# Density of Fe2CoNiB2 (Pma2) as a function of biaxial strain in the (001) plane

This record follows a search for the biaxial strain in the (001) plane that brings the density of Fe2CoNiB2 (Pma2) to 8.09 g/cm³, within 0.01 g/cm³. All runs used PBEsol in VASP 6.6.1. Calculations are available only at the following settings: 0, +0.5, +1 and +1.5 %.

The search begins with a run at 0 %. The result is 8.14 g/cm³. At this point the result is too high. It is known that stretching a crystal usually lowers its density. The search therefore continues with +0.5 %, and the value becomes 8.09 g/cm³. With this result the target of 8.09 g/cm³ is met, and the search ends.